# Finding the share of Zn replaced by Mg that gives ZnS (wurtzite) the wanted mean nearest-neighbour distance

Question: at which share of Zn replaced by Mg does ZnS (wurtzite) reach a mean nearest-neighbour distance of 2.463 Å, to within 0.005 Å? The answer comes from PET-OMat-S calculations run in UPET. The available runs cover 0, 16.7, 50, 83.3 and 100 %, and nothing in between or beyond.

The first run, at 50 %, gives 2.386 Å. Too low so far. To see which way the value moves, we add a run at 83.3 %, which gives 2.422 Å. That moved toward the target but fell short, so we continue to 100 % and get 2.465 Å. That result is within the tolerance, which ends the search. Between the runs, an interpolated estimate for exactly 2.463 Å is about 99.2 %.